Question: at which pressure does the volume per atom of Zn2Ge2AsP3 (C2) reach 19.8 Å³, within 0.1 Å³? Answered with r2SCAN calculations in VASP. Only the settings 0, 1.5, 3, 4.5 and 6 GPa are open for runs.

Starting at 0 GPa, the result is 20.5 Å³.

The value so far is too high. Since pressure lowers the volume per atom, the next setting is 3 GPa, which gives 19.8 Å³. This meets the target within the tolerance, and no further runs are needed.